**Search among crystals of four elements for a specified effective hole mass**

We sought, among 12 crystals of four elements, a crystal with an effective hole mass of 0.4 mₑ, within 0.1 mₑ. The effective hole mass was calculated for one candidate at a time with LDA in FLEUR. Prior to these calculations, the geometries were optimised with PBEsol.

The table below gives the band gap of each candidate, taken from earlier calculations.

\begin{tabular}{lr}
\hline
candidate & band gap (eV) \\
\hline
CdPbSeS (R3m) & 0.44 \\
BeCdSeS (P3m1) & 1.70 \\
InGaZnO4 (R3m) & 1.21 \\
Cd2PbSeS2 (P3m1) & 1.04 \\
NaLaSO (P4/nmm) & 3.07 \\
Sc2AlInN4 (R3m) & 0.87 \\
La2ZrZnO6 (R-3) & 3.75 \\
Zr2CdHgS6 (R32) & 0.72 \\
Y2ScGaN4 (R-3m) & 0.48 \\
ZnSnBi2O6 (R3) & 3.01 \\
TaSbN2O (Fmmm) & 0.30 \\
Tl2SnPbI6 (P4/mmm) & 0.46 \\
\hline
\end{tabular}

Previous results for crystals of four elements show a general tendency for the effective hole mass to be larger when the band gap is larger, and candidates were chosen with this in mind.

The calculation for Zr2CdHgS6, the first candidate, gives 0.8 mₑ.

Since the result is too high, a candidate with a smaller band gap was selected, namely TaSbN2O (0.30 eV), which gives 0.1 mₑ.

A linear estimate from the two most recent results places the target near a band gap of 0.48 eV. The nearest remaining candidate is Y2ScGaN4, with 0.48 eV, which yields 0.6 mₑ.

The value lies above the target. The next candidate, CdPbSeS, has a smaller band gap of 0.44 eV and yields 0.4 mₑ.

The search thus ends with this crystal, whose value agrees with the target of 0.4 mₑ within the tolerance.